### Volume per atom of CdSe (zinc blende) as a function of share of Se replaced by S

For CdSe (zinc blende), we look for the share of Se replaced by S that brings the volume per atom to 26.126 Å³, to within 0.200 Å³, using PBE calculations in Quantum ESPRESSO 7.5. Runs can be done only at 0, 25, 50, 75 and 100 %, and at no other settings.

Run one is at 25 % and comes out at 28.864 Å³. That is above the target, and a single run does not show which way to move, so a second run is made at 75 %. It gives 27.021 Å³.

A linear estimate from the last two runs points to about 99 %. The closest setting we can use is 100 %, and it gives 26.160 Å³. This is close enough to 26.126 Å³, and the search ends.